The question was at which pressure the lattice parameter a of AlB3AsN3 (P3m1) reached 2.646 Å, within 0.001 Å. It was answered with PBE+D3(BJ) calculations in VASP 6.6.1. Runs were available for 0, 1, 2 and 4 GPa, and only for these.

A first run was made at 0 GPa. It gave 2.664 Å. It is known that pressure usually shortens the lattice parameters. With the value too high, 1 GPa was chosen next and gave 2.659 Å. From the last two runs, a linear estimate placed the target near 3.6 GPa. Since 4 GPa was the closest available setting, it was used, giving 2.646 Å. This was within the tolerance, and the search ended after three runs.

The following table records every run in the order it was made.

| pressure (GPa) | a (Å) |
|---|---|
| 0 | 2.664 |
| 1 | 2.659 |
| 4 | 2.646 |